# Looking through crystals that contain zirconium for the right formation energy

This search goes through 14 crystals that contain zirconium looking for a formation energy of -1.9183 eV/atom, within 0.1000 eV/atom. We run r2SCAN in VASP on one candidate at a time. The table below collects the mean nearest-neighbour distance of each candidate, taken from earlier calculations.

```
candidate	structure	mean nearest-neighbour distance (Å)
ZrMo3N4	P-3m1	2.19
SrLiZrNbO6	F-43m	2.16
ZrZnO3	I4/mcm	2.10
ZrHfPb2O6	P4/mmm	2.23
Zr3Si5C8	P-4	1.96
ZrHf3O8	P1	2.07
ZrHfPb2O6	Amm2	2.10
ScZr5VTe2	Amm2	2.84
ZrO2	C2/m	2.01
ZrHfGeO6	P3m1	2.09
ZrTa3Si8	Amm2	2.52
ZrPdGe	half-Heusler	2.66
Zr2SiGeO8	I-4m2	1.76
ZrTa5NiGe2	Amm2	2.62
```

Among crystals that contain zirconium, a larger mean nearest-neighbour distance has mostly gone with a higher formation energy in earlier results, so that is our guide here.

Starting with ZrO2, we get a formation energy of -3.7126 eV/atom. The result is below the target, so the next pick has a larger mean nearest-neighbour distance. That is ZrTa3Si8, with 2.52 Å, and it gives -0.3383 eV/atom. From the last two points, a straight line suggests a mean nearest-neighbour distance of about 2.28 Å. We picked ZrHfPb2O6 (P4/mmm), the closest remaining candidate at 2.23 Å, and got -2.7860 eV/atom. The search ends here without a match. Going by the results so far and the rule that guided the search, the crystal we want should have a mean nearest-neighbour distance between 2.23 Å and 2.52 Å, but none of the untried candidates falls in that range. The closest result came from ZrHfPb2O6 (P4/mmm), at -2.7860 eV/atom.